Which of the crystals of space group Imm2 has the required band gap

The problem is to find which of 13 crystals of space group Imm2 has a band gap of 3.45 eV, within 0.20 eV. The band gap is calculated with LAK in VASP, for one candidate at a time. The geometries were not optimized anew: they had been relaxed beforehand with PBEsol.

The mean atomic mass of each candidate is already known and is listed below.

<table>
<tr><th>candidate</th><th>mean atomic mass (u)</th></tr>
<tr><td>Si5Sn</td><td>43</td></tr>
<tr><td>ZrHfCr2W2</td><td>124</td></tr>
<tr><td>Ru3Mo</td><td>100</td></tr>
<tr><td>MgZnAl2Ga2O8</td><td>29</td></tr>
<tr><td>SrHfAl2O6</td><td>42</td></tr>
<tr><td>TiNb2CN2</td><td>46</td></tr>
<tr><td>Al2InSbAs2</td><td>73</td></tr>
<tr><td>Al3GaInAs5</td><td>64</td></tr>
<tr><td>AlGa2SbAs2</td><td>73</td></tr>
<tr><td>AlGa2N3</td><td>35</td></tr>
<tr><td>Al3AsP2</td><td>36</td></tr>
<tr><td>SbAsTe2Se</td><td>106</td></tr>
<tr><td>MgZn2S3</td><td>42</td></tr>
</table>

Since earlier results for crystals of space group Imm2 show that a higher mean atomic mass mostly accompanies a smaller band gap, we let the mean atomic mass guide the choice.

The first calculation, for MgZnAl2Ga2O8, yields a band gap of 4.48 eV. This is too high, so a crystal with a higher mean atomic mass is taken next: TiNb2CN2, with a mean atomic mass of 46 u. It gives 0.00 eV. Assuming a straight-line relation between the last two results, we arrive at a mean atomic mass of about 33 u. Taking AlGa2N3, at 35 u the nearest remaining, we find 3.38 eV. This crystal is therefore the one sought, and the search ends here.